Our aim was to find a candidate among 8 crystals of space group Pm that contain silicon with a density within 0.30 g/cm³ of 5.90 g/cm³. The calculations were done one crystal at a time in the unnamed code with PBEsol. For every candidate the mean atomic mass is already known, and we list it here.

```
candidate    mean atomic mass (u)
Si2Ge3SnN8                     36
Co2PtIrSi4                     77
CoPt3Si2Ge2                   106
VNi3Si4                        42
HfTi3Si4                       54
Si5SnAs8                       61
Pt3RuSiGe3                    117
NiPt2RuSi4                     83
```

To pick candidates, we used a trend from earlier results for crystals of space group Pm that contain silicon. There, a higher mean atomic mass mostly comes with a higher density. For NiPt2RuSi4, our first candidate, we get a density of 9.97 g/cm³. The value is above the target, so we picked VNi3Si4, which has a lower mean atomic mass (42 u). Its result is 5.82 g/cm³. That is close enough, so this is the one.